# Search for a target minimum direct gap among crystals that contain arsenic

The question was which of 11 crystals that contain arsenic had a minimum direct gap of 1.44 eV, within 0.05 eV. I calculated the minimum direct gap for one candidate at a time with MS2 in VASP 6.6.1. The crystal structures had been relaxed with PBE before these calculations.

The mean atomic mass of each candidate was already known and is listed below.

```
candidate   structure  mean atomic mass (u)
In3AsP2          Imm2                    80
Ga7AsP6           R3m                    53
Ga4AsP3            Cm                    56
In2AsP         P2_1/m                    84
CsNaGeAs2        Ima2                    76
V2MnCoAs2         R3m                    61
LiAsO2           R-3m                    28
CdAs2O6         P-31m                    40
KNaGeAs2         Ima2                    57
AlGaIn2As4         Cm                    78
CaCd2As2        P-3m1                    83
```

Earlier results for crystals that contain arsenic showed that those with a higher mean atomic mass mostly had a smaller minimum direct gap, so I used that to guide the choice.

My first pick was CaCd2As2, with a result of 0.45 eV. Too low, so I moved to a lower mean atomic mass and tried KNaGeAs2, whose mean atomic mass is 57 u. The result was 1.06 eV. The last two points, on a straight line, pointed to a mean atomic mass of about 41 u. Among the remaining crystals, CdAs2O6 with 40 u was closest. It gave 2.52 eV. A linear estimate from the previous two results put the target at a mean atomic mass near 53 u. Next was Ga7AsP6, whose mean atomic mass of 53 u was the closest left, and it came out at 1.61 eV. From a linear estimate based on the last two results, the target corresponded to a mean atomic mass of roughly 55 u. The closest remaining candidate was Ga4AsP3, at 56 u, which gave 1.42 eV. Since that was close enough to 1.44 eV, this crystal was the one sought.